**The Debye temperature of crystals that contain platinum: a search for a target value**

We seek, among 12 crystals that contain platinum, a crystal with a Debye temperature of 391.08 K. A deviation of 8.00 K is accepted. Each candidate is calculated separately with r2SCAN, using VASP 6.6.1. The table below gives the volume per atom of each candidate, taken from earlier calculations.

| candidate | structure | volume per atom (Å³) |
|---|---|---|
| CdPt3 | Cu3Au type | 16.1 |
| NbPt | R-3m | 16.4 |
| Ni3PtSi8 | Pm-3m | 13.8 |
| PtTe2 | Pa-3 | 24.5 |
| AgPt3 | Cu3Au type | 15.7 |
| PtSnS4 | P2/m | 20.2 |
| AgPt | P4/mmm | 16.2 |
| PtSb | NiAs type | 20.9 |
| FePt3 | Cu3Au type | 14.7 |
| PtSnO4 | P2/m | 11.6 |
| ThPt2 | cubic Laves | 19.8 |
| AuPt | WC type | 16.4 |

For crystals that contain platinum, earlier results indicate that the volume per atom and the Debye temperature tend to move in opposite directions. This informs which candidate to try. The starting candidate is PtSnS4. The value obtained is 289.53 K. This is too low. The next candidate should have a smaller volume per atom. We take AgPt3, with a volume per atom of 15.7 Å³. It gives 257.62 K. The result for AgPt3 moved away from the target, against the rule of thumb. The volume per atom is not all that counts. The search continues. As the last value lies below the target, PtSnO4, with a smaller volume per atom of 11.6 Å³, follows. It yields 468.90 K. Drawing a straight line through the last two points, we expect the target at a volume per atom of roughly 13.1 Å³. We take Ni3PtSi8 (13.8 Å³), the nearest remaining. The result is 393.17 K. The search is complete after four runs. This is the crystal sought.